Finding the biaxial strain in the (100) plane that gives Mg2ZnCdO4 (P4/mmm) a target density

I look for the biaxial strain in the (100) plane at which the density of Mg2ZnCdO4 (P4/mmm) comes to 5.54 g/cm³, within 0.01 g/cm³, using PBE in Quantum ESPRESSO. I could only run the calculations at -1.5, -1, -0.5 and 0 %.

My first run is at 0 % and yields 5.45 g/cm³. The last result was too low. Since stretching a crystal usually lowers its density, the target lies toward -0.5 %, and that run gave 5.48 g/cm³. Drawing a straight line through the last two results, I expect the target at about -1.50 %. At -1.5 %, the nearest setting, I get 5.54 g/cm³. That is close enough to the target of 5.54 g/cm³, and the search ends here.